Finding the biaxial strain in the (001) plane at which ZrW2MoN4 (P2/m) reaches a target volume per atom

For ZrW2MoN4 (P2/m), we look for the biaxial strain in the (001) plane that gives a volume per atom of 10.285 Å³ within 0.030 Å³. Each run is a calculation with PET-OMAD-S in UPET 0.3.1. The setup permits calculations at -3, -2, -1 and 0 %, and no other values can be chosen.

At 0 %, the calculation yields 10.369 Å³.

Because the current value is too high and stretching a crystal usually gives it more volume, the setting is moved accordingly. The run at -2 % gives 10.083 Å³.

A linear estimate from the last two runs places the target near -0.6 %. We therefore run at -1 %, the closest setting available, and obtain 10.228 Å³.

The settings -1 % and 0 % are neighbours, and the target of 10.285 Å³ lies between their results, but neither result is within the tolerance. The closer of the two is -1 %, with 10.228 Å³. A straight line between the two results reaches the target at about -0.6 %.

The runs described in this section are listed below in chronological order.

```json
[
  {"strain (%)": 0, "volume per atom (Å³)": 10.369},
  {"strain (%)": -2, "volume per atom (Å³)": 10.083},
  {"strain (%)": -1, "volume per atom (Å³)": 10.228}
]
```